The aim is to find the biaxial strain in the (001) plane that brings the volume per atom of MgSiO3 (C2/m) to 9.055 Å³, within 0.020 Å³. This is done by a sequence of calculations with PBEsol in VASP 6.6.1. The settings open to calculation are restricted to -1, 0, +1 and +2 %.

The starting point is 0 %, for which 9.161 Å³ is found. Because the current result is too high and stretching a crystal usually gives it more volume, the search proceeds to −1 %. The value found there is 9.050 Å³. Since this falls within the tolerance, the search is complete, two runs having been made. Interpolation between the runs places the exact value of 9.055 Å³ at about −0.95 %.